Which of 8 crystals that contain phosphorus has a minimum direct gap of 0.927 eV, within 0.030 eV? We calculate the minimum direct gap one candidate at a time with PBE in Elk 10.4.9. All structures were relaxed with PBEsol before these calculations. The table below lists the known mean atomic mass of each candidate.

| candidate | structure | mean atomic mass (u) |
|---|---|---|
| Al3As2P | I-4m2 | 43.6 |
| Ga4AsP3 | P-4m2 | 55.8 |
| Ga4Sb2AsP | Cm | 78.5 |
| GaAlP2 | P3m1 | 39.7 |
| LuZnAgP2 | P3m1 | 82.0 |
| AlBP2 | P3m1 | 24.9 |
| GaBP2 | R3m | 35.6 |
| GaCuPCl | I2_12_12_1 | 49.9 |

Earlier results for crystals that contain phosphorus show that those with a higher mean atomic mass mostly have a smaller minimum direct gap. We use this to guide the choice. We start with GaBP2, which gives 1.242 eV. Since the value is too high, we choose GaCuPCl, with a higher mean atomic mass of 49.9 u, and obtain 0.943 eV. That matches the target 0.927 eV within the tolerance, and the search stops at this crystal after two runs.